There are 11 crystals of two elements to choose from. We look for one with a density of 16.86 g/cm³, within 0.50 g/cm³. The density is calculated with PET-MAD-S 1.6 in UPET 0.3.1, one candidate at a time.

For all candidates, the mean atomic mass is known in advance. It is listed below.

```
candidate         mean atomic mass (u)
LiBr (rock salt)                 43.42
In4Ag3 (Amm2)                   111.84
Si3Pb (C2/m)                     72.86
Au3Pd (Pmm2)                    174.33
CdO (P4_2/mnm)                   64.20
HfRu (CsCl type)                139.78
In2Hg (I4/mmm)                  143.41
GeO2 (P3_221)                    34.88
KB6 (Pm-3m)                      14.85
SiS2 (Fd-3m)                     30.74
NaS (P-62m)                      27.52
```

Earlier data on crystals of two elements help here. In these, the density is mostly higher where the mean atomic mass is higher. This tells us which candidate to try. We begin with NaS, which gives 2.05 g/cm³. We are below the target. Next is Au3Pd, with a higher mean atomic mass of 174.33 u. Its result is 16.90 g/cm³. The result is close enough to the target. This crystal is the answer.